Which share of S replaced by Se gives SiS2 (I-42d) the wanted band gap

I looked for the share of S replaced by Se that gives SiS2 (I-42d) a band gap of 4.16 eV, allowing 0.04 eV either way. The calculations use GLLB-SC in GPAW 26.7.0. The geometries come from an earlier relaxation with PBE. The available runs cover 0, 25, 50, 75 and 100 % and nothing in between.

My first calculation is at 50 %. It gives 4.36 eV. That is too high, and one run does not tell me which way to go, so I try 0 % next. It gives 5.49 eV. Since the last step took the value away from the target, I go to 75 % instead. It gives 4.25 eV. That moved toward the target without reaching it. Next is 100 %, further on, which gives 4.15 eV. This lies close enough to the target of 4.16 eV, and I stopped after four runs.